For Ru (hcp), we look for the share of Ru replaced by V that brings the distance to the site's neighbours to 2.664 Å, within 0.001 Å. Each run uses GFN1-xTB in tblite 0.8.0. The runs are limited to 0, 2.78, 4.17 and 6.25 %, and nothing in between.

At 6.25 %, our first calculation gives 2.662 Å. Starting at an end of the range, we get a value that is too low. That leaves one direction to search in. 4.17 % comes next and gives 2.664 Å. Close enough: the result sits within the tolerance, so the search ends here.